Search among crystals that contain tantalum for a target shear modulus

The aim of this search is a shear modulus of 40.73 GPa within 4.00 GPa among 12 crystals that contain tantalum. The shear modulus of each candidate was calculated individually with PET-MAD-S 1.6 in UPET 0.3.1. Earlier calculations provide the formation energy for each candidate, as listed in the following table.

| candidate | formation energy (eV/atom) |
|---|---|
| TaW3Si8 (C2/m) | -0.3268 |
| ZrTaSi2 (R-3m) | -0.4404 |
| TaNb3Sb4 (Pmm2) | -0.1406 |
| TaMo (CsCl type) | -0.2098 |
| Ta3Mo (Fm-3m) | -0.0748 |
| ZrTa3Si4 (Pm) | -0.6036 |
| TaNb2 (cubic Laves) | 0.1337 |
| TaV2C3 (Immm) | -0.6228 |
| TaVP2 (Pmm2) | -0.9312 |
| Ta3NbP4 (C2) | -1.0357 |
| Ta2VC3 (Immm) | -0.6818 |
| Ta2GeC (R-3m) | -0.4985 |

Among crystals that contain tantalum, a higher formation energy has mostly gone with a lower shear modulus in earlier results, and I chose candidates accordingly. Starting with TaMo, I obtain 76.37 GPa. To bring the result down, I turned to TaNb2, which has a higher formation energy of 0.1337 eV/atom. Its result is 39.74 GPa. That is within the tolerance of the target, and I stopped the search at this crystal.